# Finding the pressure that gives Ge (P6_3/mmc) a chosen elastic constant C11

Using PET-OMAD-S in UPET, we look for the pressure that brings the elastic constant C11 of Ge (P6_3/mmc) to 119.27 GPa, within 2.00 GPa. You may choose only among 0, 1.5, 3 and 6 GPa, since no other settings can be run.

A first calculation at 6 GPa yields 153.35 GPa. The first run used a setting at one end of the range, and its value came out too high. Only settings on one side remain, so the next run uses 1.5 GPa. It gives 137.26 GPa. That step was in the right direction, but short of the target. A run further on, at 0 GPa, gives 119.89 GPa. This is within the tolerance, so the search ends after three runs.